**Ti2TaSnSe8 (P2/m): finding the right pressure for a target density**

Goal for Ti2TaSnSe8 (P2/m): find the pressure at which its density reaches 6.607 g/cm³, within 0.030 g/cm³. We calculate this with r2SCAN+D3(BJ) in VASP 6.6.1. The available settings are limited to 0, 1, 2 and 4 GPa, and the answer must be sought among these.

Run 1 at 0 GPa gives 6.049 g/cm³. 2 GPa is the next setting to try, since the current value is too low and pressure raises the density. It comes out at 6.369 g/cm³.

A straight line through the last two runs hits the target at about 3.5 GPa. The nearest available setting is 4 GPa, which gives 6.612 g/cm³. This falls within the tolerance of the target, and the search ends after three runs.

The table below collects the runs above, oldest first.

| pressure (GPa) | density (g/cm³) |
|---|---|
| 0 | 6.049 |
| 2 | 6.369 |
| 4 | 6.612 |